Which strain along [11-20] under uniaxial stress gives Ti3Ga (P6_3/mmc) a mean nearest-neighbour distance of 2.7797 Å, within 0.0010 Å? Each run is a rev-vdW-DF2 calculation in CP2K. Only the settings -1.5, -0.75, 0, +0.75 and +1.5 % are open for runs.

At −0.75 % the calculation gives 2.7765 Å.

Current value: too low. It is known that stretching a crystal usually moves its atoms apart. This points to 0 % as the next setting, and it gives 2.7826 Å.

Result of the search: no suitable setting. The neighbouring settings −0.75 % and 0 % give results on either side of 2.7797 Å, both outside the tolerance. 0 % comes closest, with 2.7826 Å. On a straight line between the two results, 2.7797 Å is reached at about −0.36 %.